At what biaxial strain in the (001) plane does the volume per atom of Y2C3N6 (C2/m) come to 12.618 Å³, within 0.050 Å³? Calculations with LC-ωPBE in the unnamed code answer this. The available settings are limited to -2.4, -1.2, 0, +1.2 and +2.4 %.

Starting at +2.4 %, the result is 13.154 Å³. Our current value is too high, and stretching a crystal usually gives it more volume. The search therefore moves to +1.2 %, which gives 12.899 Å³.

From a straight line through the previous two runs, the estimate is about −0.1 %. The next run is at 0 %, as near to it as we can get, giving 12.646 Å³. That is within the tolerance, so the search ends here.